To locate the biaxial strain in the (11-20) plane that brings the strain normal to the plane of TaNbC2 (P-6m2) to -1.1 % (tolerance 0.1 %), we carried out a series of PBE calculations with VASP 6.6.1. Calculations are available only at the following settings: -2.4, -1.2, +1.2 and +2.4 %.

At -2.4 %, the calculation gives 1.6 %. It is known that a crystal that is stretched in a plane usually gets thinner across it. As the value so far was too high, the search moved to +1.2 %, where the result was -0.7 %. The last step went in the right direction but not far enough, so the next run was made further on, at +2.4 %. It gives -1.4 %. Although the target of -1.1 % is bracketed by the results at the adjacent settings +1.2 % and +2.4 %, neither result lies within the tolerance. Of the two, +2.4 % comes closest, giving -1.4 %. Interpolating linearly between them places the target near +1.9 %.